## A target surface energy among films with (10-10) faces

Target: a surface energy of 0.807 J/m², within 0.080 J/m², among 10 films with (10-10) faces. Candidates were calculated one by one with SevenNet-0 in SevenNet. Previous calculations provide the mean nearest-neighbour distance for every candidate, listed below.

| candidate | crystal structure | film | mean nearest-neighbour distance (Å) |
|---|---|---|---|
| Al4NiIr2Ru(10-10) | R-3m | 3.6 Å | 2.42 |
| Li5Al4(10-10) | P-3m1 | 7.7 Å | 2.70 |
| Sc2Pb(10-10) | P6_3/mmc | 8.9 Å | 3.03 |
| YGaPb(10-10) | P-62m | 6.6 Å | 2.95 |
| CuI(10-10) | wurtzite | 14.5 Å | 2.58 |
| PdTe2(10-10) | CdI2 type | 10.6 Å | 2.68 |
| TiCoGe(10-10) | P-62m | 10.5 Å | 2.45 |
| TaNbC2(10-10) | P-3m1 | 16.2 Å | 2.24 |
| MnBi(10-10) | NiAs type | 14.9 Å | 2.85 |
| Hf2CN(10-10) | P-3m1 | 11.0 Å | 2.26 |

For films with (10-10) faces, earlier results show that a larger mean nearest-neighbour distance mostly goes with a lower surface energy. The choice of candidate follows this.

Starting with TiCoGe(10-10), we obtain 1.937 J/m². The result is above the target, so we moved to MnBi(10-10), whose mean nearest-neighbour distance is larger at 2.85 Å. It gives 0.613 J/m². A linear estimate from the last two points suggests a mean nearest-neighbour distance near 2.79 Å. The closest remaining candidate is Li5Al4(10-10), at 2.70 Å, giving 0.790 J/m². So Li5Al4(10-10) is the answer, at 0.790 J/m², found in three runs.